Our goal was a mean nearest-neighbour distance of 2.1191 Å, within 0.0005 Å, for Zr2Ti3N5 (C2/m). The question was which pressure gave this, and we found out by calculation with r2SCAN in VASP. We restricted ourselves to 0, 1.5, 3 and 4.5 GPa, because no calculations could be carried out at any other setting.

As a starting point we chose 0 GPa. The result was 2.1263 Å.

We were too high at this stage. Since pressure usually brings the atoms closer together, we moved to 1.5 GPa, on the side that should correct this. That run gave 2.1235 Å.

The last two runs defined a straight line, which met the target at about 3.9 GPa. We chose 4.5 GPa as the nearest setting, and it gave 2.1179 Å.

The runs at 1.5 GPa and 4.5 GPa bracketed the target. We picked 3 GPa between them and got 2.1206 Å.

No available setting gave a value within the tolerance. The target of 2.1191 Å was between the results for 3 GPa and 4.5 GPa, and since these two were neighbours, there was nothing left to test between them. We recorded 4.5 GPa as the closest, with 2.1179 Å, and noted that a straight line between the two results crossed the target at about 3.8 GPa.